### Finding the share of N replaced by C that gives ZrN (rock salt) a chosen volume per atom

Using VASP with PBE, runs at several values of the share of N replaced by C are made until the volume per atom of ZrN (rock salt) is within 0.1 Å³ of 12.6 Å³. Runs are available only at the following settings: 0, 12.5, 50, 87.5 and 100 %.

The search starts at 0 %, which gives 12.1 Å³. Since the first value, taken at one end of the available settings, was too low, the remaining candidates all lie on a single side. Next comes 12.5 %, and it gives 12.3 Å³. Going the same way a bit further, the run at 50 % gives 12.6 Å³. That is within the tolerance of the target, so the search ends after three runs in total.